Target: uniaxial stress of AlInP2 (P-4m2) equal to −0.42 GPa ± 0.09 GPa, varying the strain along [110] under uniaxial stress. Method: GFN1-xTB, run in tblite 0.8.0. Calculations are available only at the following settings: -1.6, -0.8, +0.8 and +1.6 %.

The search begins at +1.6 %, where the value obtained is 0.93 GPa.

The setting +0.8 % is chosen next, since the value so far is too high and more stretching needs more tensile stress. The calculation at +0.8 % gives 0.45 GPa.

From the last two runs a linear estimate gives about −0.65 %, so the next run is at −0.8 %, the nearest setting to it. It returns −0.45 GPa.

The deviation from −0.42 GPa is within the tolerance. The search is complete after three runs.